**Locating the biaxial strain in the (001) plane that yields a desired strain normal to the plane for Fe (bcc)**

At which biaxial strain in the (001) plane does the strain normal to the plane of Fe (bcc) reach -1.834 %, within 0.400 %? We answer this with SevenNet-l3i5 calculations in SevenNet. Runs can be carried out only at -3, -1.5, +1.5 and +3 %, with no intermediate settings.

Starting from -1.5 %, the calculation gives 2.015 %.

+1.5 % is chosen next because the value is too high and a crystal that is stretched in a plane usually gets thinner across it. This run gives -1.954 %.

This value falls inside the tolerance, which concludes the search.

Linear interpolation places exactly -1.834 % at roughly +1.41 %.